We look for the biaxial strain in the (100) plane at which LaScO3 (C2/m) has a mean nearest-neighbour distance of 2.1138 Å, within 0.0006 Å, and run MACE-MPA-0 calculations in MACE 0.3.16 to find it. Only -1.5, -1, -0.5 and 0 % are available as settings for the runs.

The first run, at 0 %, gives 2.1219 Å.
So far the result is too high. We know that stretching a crystal usually moves its atoms apart, so the next run uses -0.5 % and gives 2.1180 Å.
Fitting a straight line to the last two runs puts the target near -1.04 %. We take -1 %, the closest setting, which yields 2.1141 Å.
This meets the target of 2.1138 Å within the tolerance, which ends the search after three runs.